The aim was to find the biaxial strain in the (11-20) plane at which the density of Zr3CN2 (P-3m1) reached 7.11 g/cm³, within 0.01 g/cm³. This was answered with PET-OMat-S calculations in UPET 0.3.1. Only the settings -1.5, -0.75, 0, +0.75 and +1.5 % were available for the runs.

A first run at 0 % gave 6.96 g/cm³. The next setting, -0.75 %, was chosen on the side indicated by the fact that stretching a crystal usually lowers its density, as the value so far was too low. It gave 7.03 g/cm³. From the last two runs, a linear estimate pointed to about -1.61 %. At -1.5 %, the nearest setting available, the result was 7.11 g/cm³. That met the target of 7.11 g/cm³ within the tolerance, so the search stopped.